The strain along [010] under uniaxial stress at which the mean nearest-neighbour distance of Fe3CoB4 (Pm) equals 1.944 Å, to within 0.001 Å, is found by calculations in VASP with PBE. Admissible settings: -3, -1.5, 0, +1.5 and +3 %. No intermediate values can be computed.

The first run, at 0 %, gives 1.961 Å.

The current result is too high. It is known that stretching a crystal usually moves its atoms apart. The search therefore moves to -1.5 %, which yields 1.953 Å.

The linear estimate from the last two runs is about -3.2 %. The next run is at the nearest setting, -3 %, and gives 1.944 Å.

The deviation from the target 1.944 Å is within the tolerance. The search ends here.